Using r2SCAN in the unnamed code, we searched for the biaxial strain in the (001) plane that brings the mean nearest-neighbour distance of BaSrHfTiO6 (P4/nmm) to 2.145 Å, with a tolerance of 0.001 Å. Our runs are restricted to -2.25, -1.5, -0.75 and 0 %, which means any answer must come from among these points.

A first run at 0 % yielded 2.157 Å.

The value obtained so far was too high, and since stretching a crystal usually moves its atoms apart, the search moved to -1.5 %, which gave 2.145 Å.

That is close enough to the target of 2.145 Å, and no further runs were needed.